Among 11 crystals that contain silver, a crystal with an effective electron mass of 0.45 mₑ, to within 0.03 mₑ, was sought. Candidates were calculated one after another with PBEsol, using GPAW. For each candidate, the minimum direct gap obtained in earlier calculations is listed in the table that follows.

```
candidate	minimum direct gap (eV)
Ti2Ag5F13 (C2/m)	1.745
KY2AgO4 (C2/m)	2.471
Rb2AgSbCl6 (Fm-3m)	2.247
ZnAg2C4S4N4 (C2/c)	3.034
NaAgF2 (R-3m)	1.555
TaNbAg2O6 (R-3)	1.448
Rb2LuAgI6 (Fm-3m)	2.154
AlGa3Ag4Te8 (C2)	0.427
Ag2SeBr6 (Fm-3m)	0.804
KAgF2 (P-3m1)	1.801
ZnCuAgSiS4 (I-4)	1.068
```

The choice of candidates was guided by earlier results for crystals that contain silver, in which the effective electron mass was mostly larger where the minimum direct gap was larger. The search began with ZnAg2C4S4N4, which gave an effective electron mass of 1.23 mₑ. To lower the result, a candidate with a smaller minimum direct gap was selected, namely TaNbAg2O6 (1.448 eV). It gave 0.44 mₑ. This crystal matched the target of 0.45 mₑ, and the search ended after two runs.